Here we search for the strain along [001] under uniaxial stress that gives FeNi (P4/mmm) a volume per atom of 10.803 Å³, with a tolerance of 0.005 Å³, by running PBEsol calculations in VASP 6.6.1. Runs are available at -1.6, -0.8, 0, +0.8 and +1.6 % and at no other settings.

To begin, we try 0 %. The result is 10.753 Å³. A value that is too low can be corrected with some basic physics: stretching a crystal usually gives it more volume. So we move to +1.6 %. This gives 10.803 Å³. That result is close enough to 10.803 Å³, and we can stop.